Here we look for the share of H replaced by O at which the lattice parameter c of TiH2 (I4/mmm) equals 4.5364 Å, within 0.0200 Å, based on PBEsol calculations in Quantum ESPRESSO. Runs are available only at the following settings: 0, 6.25, 12.5 and 25 %.

A first run at 0 % yields 4.1369 Å. A first run at the edge of the range gave too low a value. There is nothing further out to try, so the search moves inward to 6.25 %, which yields 4.4224 Å. The last step went the right way but not far enough, so the next run goes further, to 12.5 %. It gives 4.4456 Å. The direction was right, but the step was too small. At 25 %, further along, the result is 4.5491 Å. That falls within the tolerance, which completes the search in four runs. By interpolation between the runs, 4.5364 Å exactly corresponds to about 23.47 %.